This entry looks for the share of Sc replaced by Al at which Sc5GaN6 (C2/m) has a shear modulus of 170.45 GPa, within 3.00 GPa. The runs use PET-OMAD-S in UPET. Runs are available only at 20, 60, 80 and 100 %.

The first calculation is done at 60 %. It gives 151.32 GPa. Too low. A single run cannot show the direction, so 80 % is tried next. It gives 170.59 GPa. That is within the allowed distance from 170.45 GPa. The search is complete.